The task: find the biaxial strain in the (001) plane at which Sr2ZrSnO6 (C2/m) has a density of 5.72 g/cm³, within 0.01 g/cm³. We use PBE in VASP for each run. Only a fixed set of settings can be run: -0.75, 0, +0.75 and +1.5 %.

The first try is at +1.5 %, and it gives 5.61 g/cm³.

The last value was too low. Since stretching a crystal usually lowers its density, the right move is toward 0 %. The result there is 5.71 g/cm³. This is close enough to the target of 5.72 g/cm³, and we stop after two runs.